## Matching a wanted maximum zone-centre phonon frequency without LO shift among crystals that contain nitrogen

Which of 8 crystals that contain nitrogen has a maximum zone-centre phonon frequency without LO shift of 465.7 cm⁻¹, within 10.0 cm⁻¹? We calculate the maximum zone-centre phonon frequency without LO shift for one candidate at a time, with RPBE in VASP.

Past calculations have worked out the mean nearest-neighbour distance for each of these crystals. The table below collects them.

```
candidate        mean nearest-neighbour distance (Å)
AlBAsN (R3m)                                  1.8133
MgSiSbN (P3m1)                                2.0676
ScInN2 (R-3m)                                 2.3059
InN (rock salt)                               2.3727
TiN (rock salt)                               2.1382
ZrN (rock salt)                               2.3097
MgSiN2 (P3m1)                                 1.8025
GaN (wurtzite)                                1.9822
```

Among crystals that contain nitrogen, a larger mean nearest-neighbour distance mostly goes with a lower maximum zone-centre phonon frequency without LO shift, according to earlier results. The search uses this to pick the next candidate.

First up is InN, with a maximum zone-centre phonon frequency without LO shift of 236.5 cm⁻¹.

That falls short. Next is TiN, whose mean nearest-neighbour distance is smaller at 2.1382 Å. The calculation yields 487.3 cm⁻¹.

Too high. ScInN2 has a larger mean nearest-neighbour distance, namely 2.3059 Å, so it comes next. It gives 551.6 cm⁻¹.

Against expectation, ScInN2 moved the value away from the target. The mean nearest-neighbour distance is only part of the story. We keep looking. To bring the value down, we need a larger mean nearest-neighbour distance. ZrN has 2.3097 Å and gives 463.9 cm⁻¹.

The result is within the tolerance of the target value. This crystal is the answer.